The aim is to find the thickness of a film with (110) faces at which the electron affinity of ZnO (zinc blende) reaches 4.74 eV, within 0.02 eV. This is determined by calculations with PBE in VASP. The admissible settings for a run are limited to 4.9, 6.5, 8.2 and 9.8 Å.

Starting at 6.5 Å, the calculation gives 4.64 eV.

The value lies below the target. To establish the direction, a second run is made at 9.8 Å, with the result 4.84 eV.

The target is enclosed by the runs at 6.5 Å and 9.8 Å. The setting 8.2 Å lies between them and gives 4.73 eV.

This result lies within the tolerance, and the search ended.